One candidate at a time, the maximum zone-centre phonon frequency without LO shift of 11 crystals of space group P4/nmm is calculated with PBEsol in Quantum ESPRESSO until one comes to 583.6 cm⁻¹, within 10.0 cm⁻¹. Earlier calculations give the volume per atom of each candidate:

| candidate | volume per atom (Å³) |
|---|---|
| NaLiSe | 19.713 |
| TaSiAs | 15.841 |
| LaClO | 18.942 |
| LiAgSb2 | 21.394 |
| NaLaSO | 19.360 |
| NaLiO | 10.089 |
| ScCuAs2 | 16.373 |
| GaAlN2 | 8.873 |
| BaLiTeF | 23.983 |
| LiBeSb | 17.466 |
| YCuAs2 | 18.106 |

In earlier results for crystals of space group P4/nmm, the maximum zone-centre phonon frequency without LO shift is mostly lower when the volume per atom is larger. This is used to choose the next candidate.

First calculated: LaClO, at 461.2 cm⁻¹. The result falls short of the target. Next is a crystal with a smaller volume per atom, TaSiAs (15.841 Å³), which gives 429.4 cm⁻¹. Contrary to the rule of thumb, TaSiAs is further from the target than the previous candidate. The volume per atom is not the only factor. Since the value is below the target, a candidate with a smaller volume per atom follows: NaLiO, at 10.089 Å³. Result: 586.0 cm⁻¹. This is the crystal sought, and the search ends.